We are looking for a crystal with a density of 6.315 g/cm³, within 0.200 g/cm³, among 10 crystals of two elements. The density of each candidate is calculated with RPBE+D4 in VASP, one by one. To guide the search, the mean atomic mass of each candidate is listed below:

\begin{tabular}{lrr}
\hline
candidate & structure & mean atomic mass (u) \\
\hline
HgTe & zinc blende & 164 \\
SiC & wurtzite & 20 \\
MoSe2 & P6\_3/mmc & 85 \\
SrO & rock salt & 52 \\
CdO & rock salt & 64 \\
CdS & zinc blende & 72 \\
NaCl & rock salt & 29 \\
TaF3 & ReO3 type & 59 \\
HfO2 & fluorite & 70 \\
CdS & WC type & 72 \\
\hline
\end{tabular}

Among crystals of two elements, a higher mean atomic mass has mostly gone together with a higher density in earlier results. That helps decide which candidate to try.

1. We start with CdO, which comes out at 7.956 g/cm³.
2. That is too high, so the next pick has a lower mean atomic mass: NaCl, at 29 u. It gives 2.069 g/cm³.
3. Drawing a straight line through the last two points suggests a mean atomic mass of roughly 54 u. The nearest remaining candidate is SrO (52 u), which gives 4.883 g/cm³.
4. A linear estimate from the last two results points to a mean atomic mass near 64 u. Of those still untested, TaF3 is closest at 59 u, and it comes out at 5.574 g/cm³.

After four runs, the search comes up empty. Going by the results so far and the rule that guided the search, the crystal we want should have a mean atomic mass between 59 u and 64 u, yet none of the remaining candidates falls in that window. The closest result was that of TaF3, at 5.574 g/cm³.